Selection of a crystal with a given formation energy from crystals that contain lead

A formation energy of 1.0090 eV/atom, to within 0.0600 eV/atom, is sought among 11 crystals that contain lead. One candidate at a time is calculated with PET-OMAD-S in UPET.

For each candidate, the mean nearest-neighbour distance from earlier calculations is given in the table below.

| candidate | mean nearest-neighbour distance (Å) |
|---|---|
| TaPbSe2 (P-6m2) | 2.69 |
| Pb3SeS2 (P-3m1) | 2.98 |
| Si9Pb (Imm2) | 2.37 |
| SrYPb6 (Fm-3m) | 3.45 |
| Na8MgIn3Pb4 (P-6m2) | 3.16 |
| SiGe2Pb (Ima2) | 2.49 |
| Ba3Pb2 (P4_32_12) | 3.38 |
| Ge2Pb (P-3m1) | 2.54 |
| Ge4SnPb (I-4m2) | 2.57 |
| GePbC2 (P-4m2) | 2.07 |
| GeSnPb3C3 (Cm) | 2.29 |

Among crystals that contain lead, those with a larger mean nearest-neighbour distance have mostly been found to have a lower formation energy. The choice is guided accordingly. Starting with SiGe2Pb, the result is 0.2209 eV/atom. The value falls short of the target. Next, GePbC2 is chosen for its smaller mean nearest-neighbour distance (2.07 Å), and 1.0206 eV/atom is obtained. The search is ended here, since this crystal is the one sought. It was found after two runs.